Which strain along [0001] under uniaxial stress brings the maximum zone-centre phonon frequency without LO shift of NiTe (NiAs type) to 213.62 cm⁻¹, give or take 2.00 cm⁻¹? The answer comes from PET-OMat-S calculations in UPET. Results are available for -3, -2, -1 and 0 %, and nowhere in between.

Starting at 0 % gives a value of 192.25 cm⁻¹. A first run at the edge of the range gave a value that was too low. Because settings remain on one side only, -1 % is tried next. It gives 202.24 cm⁻¹. A linear estimate from the previous two runs gives about -2.1 %. Next comes -2 %, the nearest available setting, with 214.07 cm⁻¹. Since this lies within the tolerance of the target, no further runs are needed.

For reference, the runs described above appear in the following table in the sequence in which they were performed.

| strain (%) | max. phonon at Γ, no LO shift (cm⁻¹) |
|---|---|
| 0 | 192.25 |
| -1 | 202.24 |
| -2 | 214.07 |